Finding the strain along [0001] under uniaxial stress that gives C (P6_3/mmc) a chosen band gap

Using LDA in PySCF, we look for the strain along [0001] under uniaxial stress that gives C (P6_3/mmc) a band gap of 4.801 eV, within 0.007 eV. All crystal structures were first relaxed with a different method, namely PBEsol, and then used in these calculations. Calculations are available only at the following settings: -0.8, 0, +0.8 and +1.6 %.

At 0 %, the starting point, the result is 4.719 eV. This is too low, and a single run does not tell us in which direction to move, so a second run is made at +0.8 %. It gives 4.764 eV. A linear estimate from the last two runs places the target near +1.46 %. We take the nearest available setting, +1.6 %, and obtain 4.804 eV. This lies within the tolerance of the target, so the search ends after three runs.